At which pressure the band gap of Ba2HfTiO6 (P4mm) reaches 2.98 eV, within 0.01 eV, is determined below by a series of r2SCAN calculations in VASP 6.6.1. The available runs are restricted to the settings 0, 5, 10 and 20 GPa.

The search starts at 0 GPa, where the result is 2.91 eV. Because the initial run was made at the extreme setting and its value was too low, the search could continue in one direction only. At 10 GPa the value is 3.03 eV.

The last two results, joined by a straight line, reach the target at roughly 5.8 GPa. At 5 GPa, the nearest available setting, the result is 2.98 eV. This meets the target within the tolerance, and the search is concluded.